## Screening crystals of space group Cmc2_1 for a target band gap

Which of 10 crystals of space group Cmc2_1 has a band gap of 3.999 eV, within 0.200 eV? Calculations with PBE0@PBE in GPAW are run for one candidate at a time. The geometries used here come from an earlier relaxation with PBEsol. The table below lists the candidates together with their mean atomic mass, which is already known.

```
candidate  mean atomic mass (u)
Ta2NbN5                    65.6
Na2GeO3                    27.8
Ba2PbSb2                  145.1
MgZn2O3                    33.8
GeSnS2                     63.9
Ba2PbP2                   108.8
Ba2PbAs2                  126.3
Si2N2O                     20.0
Al3P2N                     26.2
Si2As2O                    44.4
```

In crystals of space group Cmc2_1, the band gap and the mean atomic mass have mostly varied in opposite directions in earlier results. The search relies on this tendency when choosing candidates. Ba2PbSb2 is calculated first. The result is 1.004 eV. This result is too low. A crystal with a lower mean atomic mass is taken next. This is Ta2NbN5, with a mean atomic mass of 65.6 u, and it gives 2.838 eV. The value falls short of the target, so the search moves to a lower mean atomic mass. The next candidate, Si2As2O, has 44.4 u. It yields 2.305 eV. The result for Si2As2O moved away from the target, against the rule of thumb. The mean atomic mass is therefore not all that counts. The search goes on. Since the result is too low, a candidate with a lower mean atomic mass is chosen. Si2N2O has a mean atomic mass of 20.0 u and gives 7.265 eV. Fitting a straight line through the last two results points to a mean atomic mass of about 36.1 u. MgZn2O3 is the closest candidate left, at 33.8 u, and gives 4.036 eV. This crystal meets the target of 3.999 eV within the tolerance. Five runs were needed in total.